This entry records a search among 12 crystals that contain oxygen for one with an effective electron mass of 0.23 mₑ, to within 0.04 mₑ. Candidates are calculated one after another using PBE+U in VASP 6.6.1. Prior to these calculations, all structures had been relaxed using PBE. The candidates and their minimum direct gap, as obtained in earlier calculations, are as follows.

```
candidate           minimum direct gap (eV)
La2ScAlO6 (P4/mmm)                      2.9
TiMn2SnO6 (R3)                          2.0
SrZrAl2O6 (Imm2)                        3.5
ZrHf2TiO8 (P2)                          3.3
Zn2GeSnO6 (R3)                          1.5
MgH4BrClO2 (Cm)                         4.5
Ta3VO10 (Pmm2)                          1.7
ZrHf2SiO8 (P2)                          3.7
GeSn3O8 (Pmmm)                          0.5
ScAlO3 (R-3c)                           3.9
ZrHf2GeO8 (P2)                          3.7
Mg3Zn2O5 (R-3m)                         2.8
```

In earlier work on crystals that contain oxygen, crystals with a larger minimum direct gap have mostly shown a larger effective electron mass. The next candidate is chosen with this in mind. The first calculation, for GeSn3O8, yielded 0.16 mₑ. As the value is too low, the search moved to a larger minimum direct gap, choosing Zn2GeSnO6 (1.5 eV). The calculation gave 0.20 mₑ. The result matches the target of 0.23 mₑ, so this is the crystal that was looked for. The search took two runs.